# Target lattice parameter c of BiBrO (P4/nmm): scan over share of Br replaced by Cl

The lattice parameter c of BiBrO (P4/nmm) was to be brought to 7.770 Å, within 0.040 Å, by choice of the share of Br replaced by Cl. The runs used PBE+D3(BJ) in VASP. Only the settings 0, 25, 50, 75 and 100 % were available for the runs.

The run at 0 % came first and gave 8.113 Å. With the first run already at the end of the available settings and its result too high, only one side was left to search. The run at 25 % followed and gave 7.937 Å.

From the last two runs, a linear estimate pointed to about 49 %. At 50 %, the nearest setting available, the result was 7.759 Å. This was within the tolerance, and the search ended after three runs.

A record of all runs, in the order in which they were performed, is given below.

```
share replaced (%)  c (Å)
0                   8.113
25                  7.937
50                  7.759
```